The density of Rb3Na2Br5 (I4/mmm) depends on the biaxial strain in the (001) plane. We look for the setting that gives 3.023 g/cm³, within 0.010 g/cm³. Each run uses PBE in VASP. Only a fixed set of settings is available: 0, +1.5, +3 and +4.5 %.

The search starts at +4.5 %, with a result of 2.875 g/cm³. Physics points the way here: stretching a crystal usually lowers its density. With the value too low, we pick +1.5 %. The result is 3.017 g/cm³. This meets the target of 3.023 g/cm³. The search ends.